### Picking a crystal with a set effective electron mass from crystals that contain indium

This brief searches 9 crystals that contain indium for one whose effective electron mass is 0.125 mₑ, to within 0.010 mₑ. Each candidate is calculated in turn with rev-vdW-DF2, using VASP. Below, the minimum direct gap of each candidate is given as found in earlier calculations.

\begin{tabular}{lr}
\hline
candidate & minimum direct gap (eV) \\
\hline
In2BrCl (Amm2) & 1.4 \\
GaInS2 (P3m1) & 0.8 \\
In4Se3S (Cm) & 0.3 \\
Ga3In3Se4S2 (Cm) & 0.5 \\
In6TeSe2S3 (Cm) & 0.3 \\
AlInAsCl (R3m) & 1.5 \\
AlIn7S8 (Cm) & 0.9 \\
InS (P6\_3/mmc) & 0.7 \\
InGe2SbS5 (P3m1) & 0.7 \\
\hline
\end{tabular}

For crystals that contain indium, earlier results suggest that the minimum direct gap and the effective electron mass tend to rise together. Candidates with a larger minimum direct gap are therefore expected to have a larger effective electron mass. For In4Se3S, the first candidate, the calculated effective electron mass is 0.071 mₑ. Since the value is too low, we turn to Ga3In3Se4S2, with a larger minimum direct gap of 0.5 eV. The result is 0.105 mₑ. This is too low, so a crystal with a larger minimum direct gap is tried next: InS, whose minimum direct gap is 0.7 eV. It gives 0.128 mₑ. This crystal meets the target within the tolerance, which ends the search after three runs.